**Tuning the mean nearest-neighbour distance of AlIr (CsCl type) by pressure**

For AlIr (CsCl type), the question is which pressure gives a mean nearest-neighbour distance of 2.5713 Å, with a tolerance of 0.0020 Å. The runs use PBEsol in Quantum ESPRESSO 7.5. Calculations are available only at 0, 2.5, 5 and 10 GPa.

The calculation at 0 GPa, the first in the series, gives 2.5889 Å. So far the value is too high. It is known that pressure usually brings the atoms closer together, and this points to 5 GPa as the next setting. The calculation there gives 2.5723 Å. The run at 5 GPa gives 2.5723 Å, which meets the target of 2.5713 Å. This ends the search after two runs.